We look for the strain along [0001] under uniaxial stress that brings the uniaxial stress of HfB2 (P6/mmm) to −13.7 GPa, allowing a tolerance of 1.0 GPa. The calculations use PBEsol in VASP. Calculations are available only at -3, -1.5, +1.5 and +3 %, so the answer has to be one of these settings.

A first calculation at +3 % yields 12.1 GPa.

−1.5 % is the next choice: the value is too high, and more stretching needs more tensile stress. It yields −6.5 GPa.

Fitting a straight line to the last two runs puts the target at about −3.2 %. We take −3 %, as close as we can get, and find −13.2 GPa.

This lies within the tolerance, so −13.7 GPa counts as reached after three runs in total.